How the strain along [110] under uniaxial stress must be set to reach the wanted minimum direct gap in Ba2IClF2 (P4mm)

The minimum direct gap of Ba2IClF2 (P4mm) is to be brought to 4.93 eV, within 0.01 eV, by choosing the strain along [110] under uniaxial stress. Each run is an r2SCAN calculation in VASP. The crystal structures had previously been relaxed with PBEsol. The available settings are -1, -0.5, 0, +0.5 and +1 %. Runs cannot be performed anywhere else.

Starting at 0 %, the calculation gives 4.97 eV. Since the result exceeds the target and one run gives no direction, we next try −1 % and obtain 4.93 eV. This meets the target: at −1 % the value is 4.93 eV, against 4.93 eV, after two runs.